We look for the biaxial strain in the (11-20) plane that brings the in-plane stress of Cu5AuI6 (P3m1) to −1.122 GPa within 0.100 GPa, using MACE-MPA-0 in MACE. The set of possible settings consists of -2, -1, +1 and +2 % and nothing in between.

We start at +2 % and obtain 1.111 GPa.

The current result is too high. We use the fact that more stretching needs more tensile stress and choose +1 % as the next setting. This run gives 0.550 GPa.

A straight line through the last two runs reaches the target at about −2.0 %. The nearest available setting, −2 %, gives −1.073 GPa.

The result meets the target −1.122 GPa within the tolerance, and we stop here after three runs.

All runs from the steps above appear below, in the order of calculation.

```
strain (%)	in-plane stress (GPa)
2	1.111
1	0.550
-2	-1.073
```